### Which thickness of a film with (111) faces brings the electron affinity of Ca2OsH6 (Fm-3m) to its target value

Our aim was to locate the thickness of a film with (111) faces at which Ca2OsH6 (Fm-3m) has an electron affinity of 1.236 eV, allowing a deviation of 0.007 eV, and we did this through a series of PBEsol calculations in GPAW 26.7.0. Our runs are restricted to 4.1, 8.3, 12.4 and 16.5 Å, which means any answer must come from among these points.

The first run, at 12.4 Å, gave 1.202 eV.

The result lay too low. To learn which way to move, we ran a second calculation at 4.1 Å, giving 1.101 eV.

The last step went the wrong way, so we moved to the other side, to 16.5 Å, which gave 1.238 eV.

The result matches the target of 1.236 eV within the tolerance, and with three runs made the search was finished.

The table below lists all runs described so far, in the order in which they were made.

| thickness (Å) | electron affinity (eV) |
|---|---|
| 12.4 | 1.202 |
| 4.1 | 1.101 |
| 16.5 | 1.238 |